The search covers 10 crystals of 5 elements, with the aim of finding a maximum atomic spin moment of 4.1 μB (tolerance 0.1 μB). Candidates were calculated one after another with PBEsol in the unnamed code.

For each candidate, the density of states near the Fermi level is available from earlier calculations and is given in the following table.

```
candidate      structure  DOS within 0.2 eV of the Fermi level (states/eV per atom)
Ba2Fe2Se2Cl2O     I4/mmm                                                       0.41
MnCuAgSnSe4          I-4                                                       0.21
BaCaAlRuO6         F-43m                                                       0.30
Ba2Fe2Se2OF2      I4/mmm                                                       0.40
Ba2CoAg2Se2O2     I4/mmm                                                       0.42
Ba2CoCu2Se2O2     I4/mmm                                                       0.44
BaCaRuBO6          F-43m                                                       0.52
AlGaCo2Cu2Ru2       P4mm                                                       1.13
Sr2Fe2Se2OF2      I4/mmm                                                       0.49
Ba2Fe2H2Se2O      I4/mmm                                                       0.41
```

Among crystals of 5 elements, a higher density of states near the Fermi level has mostly gone with a smaller maximum atomic spin moment in earlier results, and the selection was made accordingly.

1. The calculation for Ba2Fe2Se2Cl2O, taken first, yields 3.4 μB.
2. Since the value falls short of the target, BaCaAlRuO6 was taken next because of its lower density of states near the Fermi level of 0.30 states/eV per atom. The result is 1.4 μB.
3. BaCaAlRuO6 moved the result away from the target. The density of states near the Fermi level thus does not fully govern the outcome, and the search was continued. To raise the result, a candidate with a lower density of states near the Fermi level was selected: MnCuAgSnSe4, with 0.21 states/eV per atom. It gives 4.0 μB.

This crystal is the one sought, and the search ends after three runs.